**Finding the biaxial strain in the (110) plane that gives ZnAl2Se4 (I-42m) a chosen maximum zone-centre phonon frequency without LO shift**

For ZnAl2Se4 (I-42m) I look for the biaxial strain in the (110) plane at which the maximum zone-centre phonon frequency without LO shift comes to 402 cm⁻¹, within 1 cm⁻¹, using r2SCAN calculations in the unnamed plane-wave code. Keep in mind that the only settings I am able to compute are -2, -1, 0, +1 and +2 %.

I begin at -1 %, which gives 412 cm⁻¹. That is too high, and a single run does not tell me which way to go, so I try +1 % next. This gives 405 cm⁻¹. A linear estimate based on the last two runs points to about +1.9 %. At +2 %, the nearest available setting, the result is 402 cm⁻¹. That is within the tolerance, so I stop here.